The aim is to find the biaxial strain in the (010) plane that gives LiInSe2 (Pna2_1) a mean nearest-neighbour distance of 2.535 Å, to within 0.001 Å. Runs with r2SCAN+rVV10 in VASP settle the question. Runs are available only at the following settings: -3, -2, -1 and 0 %.

The first calculation is done at 0 % and comes out at 2.547 Å. At this point the value is too high. We know that stretching a crystal usually moves its atoms apart. Following that, the next choice is -2 %, and the result is 2.526 Å. A straight line through the last two runs reaches the target at about -1.1 %. The nearest available setting is -1 %, which gives 2.535 Å. This is close enough to 2.535 Å, so no further runs are needed.

For reference, here are all the runs described above, in the order they were carried out.

```
strain (%)  mean nearest-neighbour distance (Å)
0                                         2.547
-2                                        2.526
-1                                        2.535
```